## Looking through crystals of space group I4mm for a given formation energy

The question is which of 11 crystals of space group I4mm has a formation energy of -2.0130 eV/atom, within 0.1000 eV/atom. The formation energy is calculated for one candidate at a time with r2SCAN in VASP.

Earlier calculations provide the mean nearest-neighbour distance for all candidates, listed here.

| candidate | mean nearest-neighbour distance (Å) |
|---|---|
| ZrMoO5 | 1.86 |
| Rb2SnI4BrCl | 3.00 |
| GaIn6As2P5 | 2.64 |
| ZrTiGe2O6 | 1.95 |
| ZrTi3Ge2 | 2.70 |
| TiCu2AgW | 2.69 |
| AlGaInAs3 | 2.53 |
| AlWMo | 2.69 |
| SrCaTi2O6 | 2.04 |
| BaSrTi2O6 | 2.09 |
| Zr3HfSi4O4 | 2.24 |

The choice is guided by earlier results for crystals of space group I4mm. In these, crystals with a larger mean nearest-neighbour distance mostly also have a higher formation energy.

AlGaInAs3 is calculated first and gives -0.1695 eV/atom.

Since the value is too high, a smaller mean nearest-neighbour distance is needed. SrCaTi2O6 has 2.04 Å and gives -3.4606 eV/atom.

A straight line through the last two results puts the target at a mean nearest-neighbour distance of about 2.26 Å. Of those left, Zr3HfSi4O4 comes nearest (2.24 Å). It gives -1.9599 eV/atom.

That matches the target of -2.0130 eV/atom, and the search stops after three runs.